Strain along [100] under uniaxial stress as a control on the transverse strain of CuAgAu2Sn2 (Immm)

This exercise finds the strain along [100] under uniaxial stress giving CuAgAu2Sn2 (Immm) a transverse strain of −0.727 %, within 0.080 %. All runs are PET-OMat-S calculations in UPET. The choice of settings is limited to -2, -1, +1 and +2 %.

Starting at +1 % gives −0.342 %. It is known that a crystal that is stretched in one direction usually shrinks across it. The value so far is too high, so the next run uses +2 %, with a result of −0.759 %. The value is close enough to the target, so the search ends after two runs. Between the runs, the value of −0.727 % itself is reached at roughly +1.92 %.